### Mean nearest-neighbour distance of Ge13Sn (Cm) as a function of biaxial strain in the (010) plane

We seek the biaxial strain in the (010) plane that brings the mean nearest-neighbour distance of Ge13Sn (Cm) to 2.464 Å, within 0.002 Å, using GFN1-xTB calculations in tblite 0.8.0. Restriction: the setting is limited to -3, -2, -1 and 0 %.

At 0 %, the first run gives 2.501 Å.

It is known that stretching a crystal usually moves its atoms apart. With the value too high, the search moves to −1 %, which gives 2.487 Å.

By a straight line through the last two points, the target lies at about −2.6 %. Next run at −3 %, the nearest possible setting, gives 2.465 Å.

This is within the tolerance, and the search ends.